Which of the 12 films with (010) faces that contain nitrogen has a work function within 0.08 eV of 3.06 eV? I calculated the candidates in turn with PBEsol, using VASP. The mean nearest-neighbour distance of each candidate is known from earlier calculations and is listed below.

| candidate | crystal structure | film | mean nearest-neighbour distance (Å) |
|---|---|---|---|
| Zr2Hf3N5(010) | Immm | 4.5 Å | 2.2050 |
| Hf2VCN2(010) | Imm2 | 6.6 Å | 2.1200 |
| HfTi2CN2(010) | Imm2 | 8.7 Å | 2.0769 |
| Sc3InN4(010) | C2/m | 4.8 Å | 2.1763 |
| ZrNb2CN2(010) | Immm | 6.7 Å | 2.1594 |
| CN(010) | – | 11 Å, C at the surface | 1.4099 |
| Ta2NbN3(010) | Imm2 | 13.5 Å | 2.0439 |
| GeSn2N4(010) | P2_1/m | 5.0 Å | 1.9005 |
| YAl2GaN4(010) | C2/m | 7.7 Å | 2.0046 |
| GeC3N4(010) | – | 11 Å, Ge at the surface | 1.4897 |
| VW2CN2(010) | Amm2 | 5.7 Å | 2.0427 |
| Zr4CN3(010) | C2/m | 8.1 Å | 2.1833 |

Earlier results for films with (010) faces that contain nitrogen show that those with a larger mean nearest-neighbour distance mostly have a smaller work function, and this is used to guide the choice of candidates. The first candidate is Ta2NbN3(010), with a calculated work function of 4.55 eV. The value is too high. Moving to a larger mean nearest-neighbour distance, the next candidate was Zr2Hf3N5(010), with 2.2050 Å, and it gave 2.79 eV. Draw a straight line through the last two points. It reaches the target at a mean nearest-neighbour distance of roughly 2.1803 Å. Zr4CN3(010), at 2.1833 Å, is the closest match left. It gives 2.86 eV. The value is too low. Moving to a smaller mean nearest-neighbour distance, the next candidate was Hf2VCN2(010), with 2.1200 Å, and it gave 3.12 eV. That matches the target of 3.06 eV, so this crystal is the one looked for.